Here we have 10 crystals of space group Fm-3m, and we look for one with a quasiparticle mass enhancement of 3.76, within 0.10. The quasiparticle mass enhancement is calculated for one candidate at a time with PBEsol+DMFT in w2dynamics 1.1.5 on the bands of Quantum ESPRESSO 7.5. Keep in mind that the structures were first relaxed with r2SCAN, and only then were the values calculated with another method. DMFT describes the paramagnet at 600 K.

Here is the maximum lasting d-shell moment for each candidate, as found in earlier calculations:

```
candidate  max. lasting moment of a d shell (μB)
HfTiIr6                                    0.043
Fe7Cu                                      1.875
Ba2WMoO6                                   1.681
In2Ni6C                                    0.045
Co7Pt                                      1.081
Pd3Sn                                      0.012
Nb6AlSnC2                                  0.238
K2ZrRuO6                                   1.090
Ti6AlSnC2                                  0.154
TiW3                                       0.118
```

We can use a trend seen in earlier results for crystals of space group Fm-3m. Those with a larger maximum lasting d-shell moment mostly have a larger quasiparticle mass enhancement, which tells us where to look.

1. For Ti6AlSnC2, the first one we try, the quasiparticle mass enhancement is 1.21.
2. The value is below the target. We move to a larger maximum lasting d-shell moment and pick Fe7Cu, with 1.875 μB, which gives 4.79.
3. We are above the target, which points to a smaller maximum lasting d-shell moment. The next candidate is K2ZrRuO6, with a maximum lasting d-shell moment of 1.090 μB, and it gives 1.91.
4. If we draw a straight line through the last two results, the target falls at a maximum lasting d-shell moment of about 1.594 μB. The closest remaining candidate is Ba2WMoO6 (1.681 μB), which gives 3.51.

This search ends without finding the crystal we wanted. According to the results so far and the rule we used to choose candidates, its maximum lasting d-shell moment should lie between 1.681 μB and 1.875 μB. None of the untried candidates has a maximum lasting d-shell moment in that range. Over all four runs, the closest result was the one for Ba2WMoO6, at 3.51.